# On the choice of share of Ga replaced by In for a given film height of GaSbTeSe2 (single layer)

Calculations with PBEsol, performed in GPAW, are used to determine the share of Ga replaced by In at which the film height of GaSbTeSe2 (single layer) equals 6.67 Å to within 0.01 Å. Calculations are available only at the following settings: 0, 33.3, 66.7 and 100 %.

The search begins at 33.3 %, where the result is 6.61 Å. The value is too low. Since one run alone does not indicate the direction, a further calculation is performed at 0 %. It yields 6.57 Å. The previous step proved to be in the wrong direction, and a run at 100 %, on the opposite side, returns 6.67 Å. This agrees with the target of 6.67 Å within the tolerance, and the search ends after three runs.